Here is how I searched 9 crystals of space group R3m for a maximum zone-centre phonon frequency without LO shift of 469.67 cm⁻¹, within 10.00 cm⁻¹. The runs used PBEsol in VASP 6.6.1, one candidate at a time.

From earlier calculations, the candidates have the following mean nearest-neighbour distances.

| candidate | mean nearest-neighbour distance (Å) |
|---|---|
| GeSe | 2.67 |
| AlIn3P4 | 2.47 |
| Cd5Se4S | 2.60 |
| KIO3 | 2.05 |
| Ga4SbAs2P | 2.44 |
| Be3CdSe3S | 2.24 |
| NaAgCl2 | 2.57 |
| Al4GaAsP4 | 2.37 |
| Al2Ga3As2P3 | 2.38 |

Among crystals of space group R3m, a larger mean nearest-neighbour distance mostly goes with a lower maximum zone-centre phonon frequency without LO shift. That guides the choice here.

I started with Ga4SbAs2P, which gave 351.23 cm⁻¹.

That falls short. A crystal with a smaller mean nearest-neighbour distance should help, so I ran Al4GaAsP4, whose mean nearest-neighbour distance is 2.37 Å. It gave 465.29 cm⁻¹.

This one fits, so I stopped here.